Out of 8 crystals of two elements, one is sought whose maximum zone-centre phonon frequency without LO shift equals 529.2 cm⁻¹ within 10.0 cm⁻¹. The maximum zone-centre phonon frequency without LO shift is computed candidate by candidate with PBE+SOC in SIESTA 5.4.2. Previous calculations have determined the mean nearest-neighbour distance of all candidates. The table gives these results.

```
candidate    structure  mean nearest-neighbour distance (Å)
SrO          rock salt                                2.602
MgAg         CsCl type                                2.896
Li2F         CdI2 type                                2.047
In2O             Pn-3m                                2.243
MgO          rock salt                                2.141
LiCl         rock salt                                2.588
Li2O             Pn-3m                                1.827
AlAs       zinc blende                                2.491
```

In crystals of two elements, the maximum zone-centre phonon frequency without LO shift and the mean nearest-neighbour distance have mostly varied in opposite directions in earlier results. The search relies on this tendency when choosing candidates. First, MgO is examined. Its maximum zone-centre phonon frequency without LO shift is 372.2 cm⁻¹. The target lies above this value. The next crystal should have a smaller mean nearest-neighbour distance, and Li2O, at 1.827 Å, is chosen. Its result is 727.2 cm⁻¹. Fitting a straight line through the last two results points to a mean nearest-neighbour distance of about 2.002 Å. Li2F is the closest candidate left, at 2.047 Å, and gives 541.4 cm⁻¹. The search ends without a match. The results so far and the rule that guided the search put the mean nearest-neighbour distance of the wanted crystal between 2.047 Å and 2.141 Å. None of the untried candidates falls in that range. The closest result was that of Li2F, at 541.4 cm⁻¹.